Which pressure puts the lattice parameter c of GaInSb2 (R3m) at 22.271 Å, allowing 0.050 Å either way? Runs with MACE-MPA-0 in MACE provide the answer. The calculations could be run only at 0, 2, 4 and 8 GPa.

The search begins at 8 GPa, which gives 21.318 Å. The result is too low. Basic physics says that pressure usually shortens the lattice parameters. This makes 4 GPa the sensible next setting. It returns 21.716 Å. Following a straight line through the last two points leads to about -1.6 GPa. The nearest setting on offer is 0 GPa, and it yields 22.252 Å. This result is close enough to the target of 22.271 Å. The search is over after three runs.